### Target density of InAs (zinc blende) and the pressure that yields it

The aim is to find the pressure that brings the density of InAs (zinc blende) to 6.066 g/cm³, within 0.020 g/cm³. We answer this with LDA in CP2K 2026.2. The available settings are limited to 0, 1.5, 3 and 4.5 GPa.

Our starting point is 0 GPa, with a result of 5.698 g/cm³. We know that pressure raises the density. As the present value is too low, the search continues with 1.5 GPa and obtains 5.836 g/cm³. From a straight line through the two most recent runs, the target lies at roughly 4.0 GPa. At 4.5 GPa, the closest available setting, we find 6.080 g/cm³. This lies within the tolerance of the target, and the search ends here.